Among 14 films that contain tin, one with an electron affinity of 3.3 eV (tolerance 0.1 eV) is wanted. Candidates are calculated singly with r2SCAN in the unnamed code. Previous calculations provide the band gap of every candidate, as listed below.

| candidate | crystal structure | film | band gap (eV) |
|---|---|---|---|
| Sr2SnO4(110) | Cmce | 7.8 Å | 2.95 |
| Ba2SnPbO6(100) | I4/m | 11.8 Å | 0.62 |
| SiGe2Sn(100) | Pmn2_1 | 4.1 Å, H-capped | 2.17 |
| Li2SnF6(10-10) | P-31m | 8.7 Å | 6.51 |
| SiSn(010) | Cm | 4.2 Å, H-capped | 2.04 |
| SnPb3O6(11-20) | R-3 | 11.9 Å | 1.16 |
| ZnSnSbAs(11-20) | R3m | 8.5 Å | 0.47 |
| Cs2SnCl6(111) | Fm-3m | 6.2 Å | 3.51 |
| GeSnSb2Te5(010) | Cm | 12.4 Å | 0.66 |
| BeAg2SnSe4(100) | I-4 | 8.8 Å | 1.18 |
| Si3Sn(11-20) | P3m1 | 10.0 Å, H-capped | 1.36 |
| Si2GeSn(11-20) | P3m1 | 4.0 Å, H-capped | 2.84 |
| Cd2SiSnP4(100) | I-4 | 11.5 Å | 1.12 |
| SrCdSnH2(11-20) | P3m1 | 9.5 Å | 0.74 |

Among films that contain tin, a larger band gap has mostly gone with a smaller electron affinity in earlier results. The search uses this to pick candidates.

The search begins with Sr2SnO4(110), whose electron affinity is 2.2 eV.

The value falls short. SrCdSnH2(11-20), with a smaller band gap of 0.74 eV, is tried next and gives 3.6 eV.

From a linear estimate, the target lies at a band gap of about 1.21 eV. Among the candidates left, BeAg2SnSe4(100) is closest with 1.18 eV, giving 3.9 eV.

For BeAg2SnSe4(100), the result moved the wrong way. The band gap is evidently not the only factor. Since the value is too high, we choose SiGe2Sn(100), whose band gap is larger at 2.17 eV. The result is 2.9 eV.

Joining the last two results by a straight line gives a band gap of about 1.77 eV. SiSn(010), with 2.04 eV, is nearest among those left and yields 3.0 eV.

Below the target, so the search turns to a smaller band gap. Si3Sn(11-20), at 1.36 eV, yields 3.3 eV.

This crystal meets the target of 3.3 eV within tolerance, so the search stops.